Calculations with PBEsol in FLEUR are used to determine the biaxial strain in the (0001) plane at which SiC (P3m1) has a minimum direct gap of 1.96 eV, to within 0.02 eV. No settings other than -1.5, -0.75, 0, +0.75 and +1.5 % were considered in the runs.

The search opens with a run at 0 %, which gives 2.15 eV. As the result is too high and the direction of change is not yet known, a second calculation at +0.75 % follows, giving 2.22 eV. From a linear estimate based on the last two runs, the target should lie near −2.04 %. A run at the nearest available setting, −1.5 %, gives 1.97 eV. This meets the target of 1.96 eV within the tolerance, which concludes the search after three runs.